I searched 15 crystals of space group I4mm that contain cobalt for a maximum zone-centre phonon frequency without LO shift of 271.26 cm⁻¹ within 4.00 cm⁻¹. The maximum zone-centre phonon frequency without LO shift of each candidate was computed individually with PET-OMat-S in UPET 0.3.1. Earlier calculations give the mean nearest-neighbour distance for every candidate, as shown below.

| candidate | mean nearest-neighbour distance (Å) |
|---|---|
| AlCoNi | 2.4555 |
| Al4CoNiPt2 | 2.5365 |
| CoNiIrSi6 | 2.3499 |
| FeCoPt | 2.5116 |
| Co3Ni2Pd2 | 2.5106 |
| CoCu3Ag | 2.5463 |
| AlCoCu | 2.4576 |
| Fe2Co2Pd3 | 2.5573 |
| Fe2Co3Ni2 | 2.4710 |
| CoIrRuSi6 | 2.3865 |
| Fe2CoNi2 | 2.4675 |
| Fe2Co2Pt3 | 2.5648 |
| CoNiPt | 2.5232 |
| CeCo2GeSn | 2.5288 |
| Fe2Co2Ni3 | 2.4797 |

In earlier results for crystals of space group I4mm that contain cobalt, those with a larger mean nearest-neighbour distance mostly had a lower maximum zone-centre phonon frequency without LO shift. I relied on this when choosing the next candidate.

I began with AlCoCu, which gave 312.02 cm⁻¹. As the result was above the target, the next candidate needed a larger mean nearest-neighbour distance. FeCoPt, with 2.5116 Å, gave 243.54 cm⁻¹. A straight line through the last two results put the target at a mean nearest-neighbour distance of about 2.4897 Å. Of the remaining candidates, Fe2Co2Ni3 came nearest (2.4797 Å) and gave 290.80 cm⁻¹. From the last two results, a linear estimate pointed to a mean nearest-neighbour distance of about 2.4929 Å. Among the remaining candidates, Co3Ni2Pd2 was closest, with 2.5106 Å, and its result was 254.66 cm⁻¹. The results and the search rule place the wanted crystal at a mean nearest-neighbour distance between 2.4797 Å and 2.5106 Å. Because no untried candidate lies in that range, the search ends here after four runs. Of the crystals computed, Co3Ni2Pd2 came nearest, at 254.66 cm⁻¹.